Here, 11 crystals that contain aluminium are candidates for a formation energy of -0.50 eV/atom, with a tolerance of 0.10 eV/atom. Their formation energies are calculated singly with r2SCAN, run in VASP 6.6.1, until one fits.

The following table gives the mean nearest-neighbour distance for every candidate, taken from earlier calculations.

```
candidate      structure  mean nearest-neighbour distance (Å)
VAlO4               Cmcm                                1.739
Y2AlInN4            Pmm2                                2.245
Al2GaIn2Sb4As         C2                                2.655
Al6Sb5P               Pm                                2.573
AlCoGe              Imma                                2.398
Al3InO6               R3                                1.893
Al4Cu4TeSe3S4         P1                                2.338
AlIn3P4            P-4m2                                2.490
Y2Sc4AlGaN8           P1                                2.145
Al2GaIn3N6            Cm                                1.959
ScAl8Cu4          I4/mmm                                2.596
```

For crystals that contain aluminium, earlier work suggests a general tendency: where the mean nearest-neighbour distance is larger, the formation energy is mostly higher as well. The search makes use of this.

1. The search starts with Y2AlInN4, which gives -1.19 eV/atom.
2. With the value below the target, AlIn3P4 is chosen for its larger mean nearest-neighbour distance of 2.490 Å. Its result is -0.45 eV/atom.

That matches the target of -0.50 eV/atom, so this crystal is the one being looked for.